The question is at which pressure the lattice parameter a of ZrTiPd2Sn2 (P-4m2) reaches 4.362 Å, within 0.003 Å. Calculations with PBEsol in VASP answer it. Calculations are available only at 0, 2, 4 and 6 GPa.

The search starts at 0 GPa, which gives 4.401 Å. The value so far is too high. Since pressure usually shortens the lattice parameters, the next setting is 2 GPa, which gives 4.380 Å. By a linear estimate from the last two runs, the target lies at about 3.7 GPa. The nearest setting, 4 GPa, yields 4.360 Å. This lies within the tolerance, and the search ends after three runs.